The aim here is to find the biaxial strain in the (0001) plane at which the volume per atom of Zn4HgSe2S3 (Cm) comes to 21.67 Å³, within 0.06 Å³. Each step is a PET-MAD-S 1.6 calculation run in UPET. Since calculations could be done at -2, -1, 0, +1 and +2 % only, the question must be answered among these values.

A first calculation at 0 % yields 22.01 Å³.

Because stretching a crystal usually gives it more volume and the current value is too high, the search moves to -2 %. The result there is 21.41 Å³.

From a straight line through the two latest points, the target should lie at roughly -1.1 %. A run at -1 %, the nearest setting to this, yields 21.71 Å³.

This lies within the tolerance, so 21.67 Å³ counts as reached after three runs in total.